To find a crystal among 10 crystals that contain tin with a minimum direct gap of 1.384 eV (within 0.200 eV), I calculated candidates one at a time using HSE06 in VASP. The crystal structures had been relaxed with r2SCAN before these calculations.

Already known for every crystal is the mean atomic mass, given in the table below.

| candidate | structure | mean atomic mass (u) |
|---|---|---|
| SnSiO4 | P-6m2 | 35.13 |
| ZrSiGe4Sn2 | Pm | 80.91 |
| SnO2 | I-42d | 50.24 |
| ZrHfSn2O8 | Pm | 52.93 |
| SnO2 | I4_1/amd | 50.24 |
| SiSn5C6 | P31m | 57.81 |
| Ge7Sn5 | C2 | 91.83 |
| Si5Sn | P3m1 | 43.19 |
| KBaNbSnO6 | F-43m | 48.40 |
| SiGeSn2O8 | Pmmm | 38.84 |

Going by earlier results for crystals that contain tin, those with a higher mean atomic mass mostly have a smaller minimum direct gap. This guides which one to try. Starting with SnSiO4, the result is 4.715 eV. That is too high, so a crystal with a higher mean atomic mass comes next: ZrSiGe4Sn2, whose mean atomic mass is 80.91 u. It gives 0.659 eV. With the last result too low, SiSn5C6 follows (mean atomic mass 57.81 u, which is lower), and it gives 2.378 eV. Unfortunately the search came up empty. What I have so far, combined with the rule used to pick candidates, says the wanted mean atomic mass lies between 57.81 u and 80.91 u. None of the untried candidates falls in that range. Closest was ZrSiGe4Sn2, at 0.659 eV.